### Screening crystals of space group R-3c by density

There are 12 crystals of space group R-3c to choose from, and the goal is a density of 8.110 g/cm³ within 0.200 g/cm³. Candidates are calculated in turn with r2SCAN in the unnamed plane-wave code.

For each candidate the mean atomic mass is already available, as listed here.

```
candidate  mean atomic mass (u)
SrHfO3                     62.8
Zr3O2                      61.1
Ga2S3                      47.1
LaLuO3                     72.4
ScTiO3                     28.2
Al2S3                      30.0
Lu2S3                      89.2
Na2F3                      20.6
LaMnO3                     48.4
Ag2Br3                     91.1
ScInO3                     41.6
NaBiO3                     56.0
```

For crystals of space group R-3c, earlier results link a higher mean atomic mass to a higher density in most cases. This is used to pick the next candidate. The search begins with ScTiO3, which gives 4.338 g/cm³. Since the value falls short, a candidate with a higher mean atomic mass comes next. That is LaLuO3 (72.4 u), which gives 8.154 g/cm³. That matches the target within the tolerance, so the search stops with this crystal.